Sought: one of 10 crystals that contain barium with a formation energy of −0.7515 eV/atom, within 0.0900 eV/atom. Candidates are calculated one at a time with PBEsol in GPAW.

The table gives the mean nearest-neighbour distance of every candidate from earlier calculations.

```
candidate	structure	mean nearest-neighbour distance (Å)
BaTiS3	P4mm	2.537
BaHg2P2	I4/mmm	2.712
BaCd2P2	P-3m1	2.752
BaSrHfSnO6	I-4	2.192
BaTi2PbO6	Imm2	2.027
Ba2TiSnO6	P4mm	2.135
BaHfS3	P3m1	2.646
BaNiTeS	Pmm2	2.613
BaAgAs	P6_3/mmc	2.911
Ba2NiPtO6	P3m1	2.081
```

Earlier results for crystals that contain barium show that a larger mean nearest-neighbour distance mostly goes with a higher formation energy. This guides the choice of candidates.

1. First candidate: BaTiS3. Its formation energy comes out as −1.7087 eV/atom.
2. The result lies below the target, so BaAgAs is tried next, as its mean nearest-neighbour distance is larger (2.911 Å). It gives −0.7922 eV/atom.

The result is within the tolerance. This crystal is the one sought, found after two runs.